# Finding a target band gap within crystals of three elements

Using HSE06 in VASP, I calculate the band gap of 10 crystals of three elements one at a time until one gives 2.52 eV within 0.20 eV. Before these calculations, the structures were relaxed with PBEsol. I already have the mean atomic mass for every candidate, as listed here.

| candidate | mean atomic mass (u) |
|---|---|
| KCuTe (P4/nmm) | 76.7 |
| Mg4TeSe3 (Cm) | 57.7 |
| ScInO3 (R32) | 41.6 |
| ZrSi2O6 (C2) | 27.0 |
| CuInS2 (I-42d) | 60.6 |
| CsMgCl3 (P6_3/mmc) | 52.7 |
| ZnCd3Se4 (P-43m) | 89.8 |
| WTeS (F-43m) | 114.5 |
| TaAgO3 (R-3c) | 67.4 |
| YNbO4 (P2/c) | 41.0 |

For crystals of three elements, a higher mean atomic mass has mostly gone with a smaller band gap in earlier results, and this guided my choice.

1. My first calculation is for ScInO3 and gives 4.49 eV.
2. Since the value is above the target, I choose TaAgO3, whose mean atomic mass is higher at 67.4 u. Its result is 3.18 eV.
3. A straight line through the last two results puts the target at a mean atomic mass of about 80.4 u. Of the remaining candidates, KCuTe comes nearest (76.7 u), and it gives 1.81 eV.

I am ending the search without a match. From the results so far and the rule that guided the search, the crystal I want should have a mean atomic mass between 67.4 u and 76.7 u, but none of the untried candidates falls in that range. The closest result was that of TaAgO3, at 3.18 eV.